## Selection of a crystal with a target effective hole mass from crystals of space group P3m1

Calculations with LAK in VASP were performed for one candidate at a time, in order to identify among 13 crystals of space group P3m1 one whose effective hole mass is 0.229 mₑ, within 0.040 mₑ. Before the present calculations, all structures had been relaxed using PBEsol.

Earlier calculations have provided the minimum direct gap for each candidate. These values are given below.

```
candidate,minimum direct gap (eV)
Zn6TeS5,1.00
LaScO3,4.38
YAl4InN6,2.29
MgZn3TeS3,1.13
Zn3Be3Se5S,3.16
Cd5HgTe6,0.85
MgCd5SeS5,1.88
AlBN2,5.94
Al7InN8,2.11
ScAlGaN3,2.73
CaZn3O4,1.68
AlGaBP3,1.66
Cd6TeS5,0.32
```

Among crystals of space group P3m1, a larger minimum direct gap has been found in earlier results to go mostly with a larger effective hole mass, and the choice of candidates was guided accordingly.

For MgZn3TeS3, the first candidate, the calculation gave 0.342 mₑ. The target having been exceeded, Cd5HgTe6 was chosen for its smaller minimum direct gap of 0.85 eV. Its calculation gave 0.203 mₑ. With this, the sought crystal was found after two runs in total.